# Reaching a set basal-plane lattice thermal conductivity at 300 K in La2O3 (P-3m1) by changing the strain along [0001] under uniaxial stress

Target: a basal-plane lattice thermal conductivity at 300 K of 3.58 W/(m K) for La2O3 (P-3m1), with a tolerance of 0.06 W/(m K). We vary the strain along [0001] under uniaxial stress and calculate each case with PET-MAD-S 1.6 in UPET 0.3.1. Only -3.6, -2.4, -1.2 and 0 % are possible settings for a run here.

At -3.6 % the result is 4.29 W/(m K).

The first run used an end of the available range and gave a value above the target. Only settings on one side remain, so -2.4 % is run next. It gives 4.06 W/(m K).

A straight line through the last two runs reaches the target at about +0.1 %. The nearest available setting is 0 %, and it gives 3.44 W/(m K).

With the target between -2.4 % and 0 %, we pick -1.2 % in the middle range and get 3.75 W/(m K).

So the search ends without a match. -1.2 % and 0 % are adjacent settings that bracket 3.58 W/(m K), but neither is close enough. Of the two, 0 % is closer, giving 3.44 W/(m K). A linear estimate puts the crossing at about -0.5 %.